# Finding a suitable band gap among crystals that contain oxygen

This example searches 14 crystals that contain oxygen for a band gap of 2.313 eV, within 0.100 eV. Using the unnamed code with r2SCAN+D3(BJ)-ATM, we calculate the candidates one by one. The table below lists the formation energy of each candidate, taken from earlier calculations.

```
candidate           formation energy (eV/atom)
CeSnO4 (P4/nmm)                        -2.6112
H3Se2C4NO (P-1)                        -0.1004
H3C4S2NO (P-1)                         -0.2046
SnO2 (P3_221)                          -1.4741
Ba2NbGaO6 (P4/mmm)                     -2.9449
CeSnO4 (P4/mmm)                        -2.5639
SiO2 (P3_221)                          -3.0391
SnO2 (fluorite)                        -1.6445
Ba2ZrTiO6 (Fm-3m)                      -3.5493
ScAlO3 (R-3c)                          -3.5239
LaAlO3 (R-3c)                          -3.6656
La2ScInO6 (P2_1/c)                     -3.3573
CeO2 (fluorite)                        -3.7415
Te2H3C4NO (P-1)                        -0.0006
```

Earlier results for crystals that contain oxygen show that those with a higher formation energy mostly have a smaller band gap, and this guides the choice of candidates.

First we calculate H3Se2C4NO and obtain 0.871 eV. Below the target: a lower formation energy is needed, and SnO2 (P3_221), at -1.4741 eV/atom, gives 2.318 eV. That is close enough to 2.313 eV, and the search ends with this crystal.